Which of 13 crystals that contain antimony has a maximum zone-centre phonon frequency without LO shift of 722.75 cm⁻¹, within 20.00 cm⁻¹? The maximum zone-centre phonon frequency without LO shift is determined for one candidate at a time with UPET 0.3.1 using PET-OMat-S. Earlier calculations provide the mean nearest-neighbour distance for every candidate, as summarised below.

```
candidate           mean nearest-neighbour distance (Å)
CuSbS2 (R3m)                                       2.38
B6Sb5P (P3m1)                                      2.20
AlIn2Sb2N (P3m1)                                   2.40
AlGa2Sb2N (Imm2)                                   2.34
Ga4Sb2AsP (Cm)                                     2.50
AlIn7Sb5As3 (P3m1)                                 2.74
Mn2FeCuSb2 (R3m)                                   2.54
AlIn2SbN2 (Pm)                                     2.17
LiMgSb (P6_3mc)                                    2.86
NiCu3Sb3As5 (Pm)                                   2.48
Al3Ga3Sb2N4 (Cm)                                   2.08
Fe2Pt2SnSb (R3m)                                   2.66
Cd3Pd3Sb2 (Pm)                                     2.78
```

Earlier results for crystals that contain antimony point to a common trend: where the mean nearest-neighbour distance is larger, the maximum zone-centre phonon frequency without LO shift is mostly lower. This relation guided the choice of candidates. The first candidate is Ga4Sb2AsP, whose maximum zone-centre phonon frequency without LO shift comes out as 323.52 cm⁻¹. Too low a result leads next to AlIn2SbN2, whose mean nearest-neighbour distance of 2.17 Å is smaller, and the calculation gives 772.05 cm⁻¹. Drawing a straight line through the two most recent results places the target at a mean nearest-neighbour distance of roughly 2.21 Å, which leads to B6Sb5P (2.20 Å) and a result of 724.21 cm⁻¹. The crystal thus satisfies the requirement, and the search concluded after three runs.